Selecting one of the crystals of space group P-3m1 by its effective electron mass

The aim is to find, among 8 crystals of space group P-3m1, a crystal whose effective electron mass is 0.23 mₑ within 0.01 mₑ. Each candidate is calculated in turn with r2SCAN in GPAW 26.7.0. Before these calculations, the structures were relaxed with PBE. The table below gives the band gap of each candidate. All values come from earlier calculations.

```
candidate,band gap (eV)
AlIn2N3,1.4
La2YScO6,2.2
CsInI2,2.7
YSc2N3,0.4
Mg2GeO4,4.0
Li2GaInO4,2.5
AlGa2InO6,2.6
LaIn2N3,0.6
```

Earlier results for crystals of space group P-3m1 show that those with a larger band gap mostly have a larger effective electron mass. This guides the choice among the candidates.

The search starts with AlGa2InO6, which gives 0.26 mₑ. Since the value is too high, La2YScO6 is taken next for its smaller band gap of 2.2 eV. The result is 0.55 mₑ. The value for La2YScO6 went the wrong way. This shows that the band gap is not the only factor. Since the value is too high, YSc2N3 is taken next for its smaller band gap of 0.4 eV. The result is 0.23 mₑ. This value is within the tolerance. The search ends with this crystal, after three runs.